## Matching a set volume per atom within a group of crystals that contain selenium

A volume per atom of 29.7 Å³, within 0.7 Å³, is sought among 16 crystals that contain selenium. Candidates are calculated one after another with r2SCAN in the unnamed plane-wave code.

Each candidate's mean atomic mass is known beforehand, as listed below.

```
candidate             mean atomic mass (u)
InSe (P6_3/mmc)                         97
Li2Se (antifluorite)                    31
Tl3VSe4 (I-43m)                        122
PbSe (P6_3/mmc)                        143
Na3HSe (Pm-3m)                          30
TeSe3 (Cu3Au type)                      91
PbSe2 (I4/mcm)                         122
Ga3Se (I4/mmm)                          72
PbSe2 (P6_322)                         122
TlBiSe2 (R-3m)                         143
MgSe2 (Pa-3)                            61
BiSe2 (P6_3/mmc)                       122
W2Se2C (P-3m1)                         108
Ba2SeS (P4/mmm)                         96
CdSe (zinc blende)                      96
PbSe2 (rutile)                         122
```

For crystals that contain selenium, earlier results link a higher mean atomic mass with a larger volume per atom in most cases. The choice of the next candidate followed this rule.

The first calculation, for PbSe, gives 36.0 Å³.

The result is too high. The next crystal, Tl3VSe4, has a lower mean atomic mass of 122 u. It yields 30.0 Å³.

This crystal is the one sought. The search needed two runs in total.